## Lattice parameter a of BaSe (rock salt) as a function of pressure

The question addressed here is at which pressure the lattice parameter a of BaSe (rock salt) comes to 6.57 Å within 0.01 Å. Calculations with PW91 in ABINIT provide the answer. Calculations are available only at the settings 0, 1, 2 and 4 GPa.

The search begins at 0 GPa, where the result is 6.64 Å. The value obtained so far is too high. Since pressure usually shortens the lattice parameters, the next run uses 1 GPa, which gives 6.59 Å. Continuing in the same direction, the next run at 4 GPa gives 6.45 Å. As 1 GPa and 4 GPa give results on either side of the target, the next setting is 2 GPa. It yields 6.53 Å. No available setting meets the target within the tolerance. The target of 6.57 Å lies between the results for the neighbouring settings 1 GPa and 2 GPa, but neither result is close enough. The nearest is 1 GPa, with 6.59 Å, and a linear interpolation between the two reaches the target at about 1.3 GPa.